The task is to pick, from 9 crystals that contain iron, a crystal with an elastic constant C44 of 27.62 GPa within 3.00 GPa. We calculate the elastic constant C44 with BEEF-vdW in VASP, one candidate at a time. We begin from the volume per atom of each candidate, known from earlier calculations and shown in the table below.

| candidate | volume per atom (Å³) |
|---|---|
| Fe2CoGe (F-43m) | 11.739 |
| ZnFeCo2 (Heusler) | 11.737 |
| FeCo2Pb (Heusler) | 14.544 |
| FeSn (CsCl type) | 15.443 |
| AlFe (CsCl type) | 11.905 |
| Fe2CoSn (F-43m) | 13.548 |
| InFeCo2 (Heusler) | 13.514 |
| Fe2CoPb (F-43m) | 14.519 |
| GaFeCo2 (Heusler) | 11.779 |

Since earlier results for crystals that contain iron show that a larger volume per atom mostly goes with a lower elastic constant C44, this trend serves as a guide in the search.

The search opens with Fe2CoGe, whose elastic constant C44 is 123.43 GPa. The result is too high. Following the rule of thumb, we pick FeSn, which has a larger volume per atom of 15.443 Å³, and obtain 28.91 GPa. It matches the target of 27.62 GPa, and the search stops with this crystal.